The question is at which biaxial strain in the (001) plane the band gap of Ge (P4_32_12) equals 0.69 eV, to within 0.01 eV. It is answered by MS0 calculations carried out in VASP 6.6.1. The geometries are those obtained from an earlier relaxation with HSE06. Runs are available only at the following settings: -0.5, 0, +0.5 and +1 %.

The initial calculation at 0 % yields 0.66 eV. The value is too low, and the direction of change is not yet known. A second run at +0.5 % gives 0.63 eV. Assuming a linear dependence between the last two runs gives −0.50 %. The closest setting available, −0.5 %, yields 0.69 eV. The search is terminated: the tolerance is satisfied after three runs.